Using PBEsol in Quantum ESPRESSO 7.5, we look for the biaxial strain in the (110) plane at which SiO2 (rutile) has a shear modulus of 203 GPa, give or take 1 GPa. The available settings are 0, +1, +2 and +3 %. Calculations at any other setting cannot be requested.

The search begins with a run at 0 %, which gives 210 GPa. With the first result too high and the first setting already at the edge of the range, there is only one direction left to search. Running +1 % next gives 203 GPa. The result is within the tolerance, which ends the search.